Which strain along [100] under uniaxial stress brings the volume per atom of AlGaB2N4 (Amm2) to 8.19 Å³, within 0.01 Å³, was established by successive r2SCAN calculations with VASP 6.6.1. Only the settings -1, 0, +1 and +2 % can be examined, as the runs are restricted to these values.

A first run at 0 % produces 8.25 Å³.

It is known that stretching a crystal usually gives it more volume. As the result so far was too high, the search continued with -1 %, yielding 8.19 Å³. That result falls within the tolerance, which brought the search to an end.